Screening films that contain gallium for a target value of surface energy

Among 10 films that contain gallium, we look for one whose surface energy comes to 0.381 J/m² within 0.050 J/m², calculating the surface energy with SevenNet-l3i5 in SevenNet for one candidate after another.

The mean nearest-neighbour distance of each candidate is already known from earlier calculations and is listed in the following table.

| candidate | crystal structure | film | mean nearest-neighbour distance (Å) |
|---|---|---|---|
| Sc3GaIn2N6(100) | C2/m | 4.8 Å | 2.1433 |
| AlGaCo2(110) | P4/mmm | 6.1 Å | 2.4437 |
| Ga3InAs2P2(010) | Cm | 6.0 Å | 2.4104 |
| Ga3SbAs2(010) | Imm2 | 6.3 Å | 2.5137 |
| AlGa2As3(010) | Imm2 | 6.0 Å | 2.4663 |
| Ga4SbAs3(010) | Cm | 4.1 Å | 2.4297 |
| LiGaO2(001) | I4_1/amd | 6.4 Å | 1.9961 |
| Al2Ga3As4P(11-20) | R3m | 4.0 Å | 2.3935 |
| Al2GaInN4(11-20) | P3m1 | 6.5 Å | 1.8865 |
| GaAlSb2(11-20) | P3m1 | 8.8 Å | 2.6496 |

Earlier results for films that contain gallium show that those with a larger mean nearest-neighbour distance mostly have a lower surface energy. This guides the choice among the candidates.

Taking Sc3GaIn2N6(100) as the first candidate, we obtain a surface energy of 1.730 J/m².

Since the result exceeds the target, we turn to a larger mean nearest-neighbour distance and take GaAlSb2(11-20), with 2.6496 Å, which gives 0.423 J/m².

The value lies within the tolerance, so this is the crystal the search was meant to find.